Here is the question. Which of these 14 sheets that contain oxygen has an ionisation energy of 5.2 eV, within 0.2 eV? We calculate the ionisation energy one candidate at a time, with PBE+D3(BJ) in VASP 6.6.1. The table below lists the mean nearest-neighbour distance for each candidate. These values come from earlier calculations.

\begin{tabular}{lrr}
\hline
candidate & form & mean nearest-neighbour distance (Å) \\
\hline
TeO2 & 2 layers & 1.94 \\
Ta2Mo2O11 & single layer & 1.81 \\
TaVO5 & single layer & 1.79 \\
LiIO4 & 4 layers & 1.84 \\
ZrHfO4 & single layer & 2.10 \\
NbI2O & 2 layers & 2.35 \\
ZrMo2O8 & 3 layers & 1.79 \\
LaIO & 2 layers & 2.75 \\
V2MoSiO10 & single layer & 1.67 \\
SrBi2O4 & 2 layers & 2.15 \\
SI2O6 & single layer & 1.72 \\
Tl2O & 4 layers & 2.56 \\
NiO2 & 2 layers & 1.88 \\
Sb2S2O & single layer & 2.42 \\
\hline
\end{tabular}

Among sheets that contain oxygen, earlier results link the two properties. A larger mean nearest-neighbour distance mostly comes with a lower ionisation energy. That guides the next choice.

We start with TaVO5. The result is 8.6 eV. Too high. We move to Sb2S2O, whose mean nearest-neighbour distance is larger at 2.42 Å. That gives 4.4 eV. Fit a line through the two latest results. It suggests a mean nearest-neighbour distance of roughly 2.30 Å. Among the rest, NbI2O is closest with 2.35 Å. That gives 5.2 eV. That result falls inside the tolerance. The search ends here with this crystal, after three runs.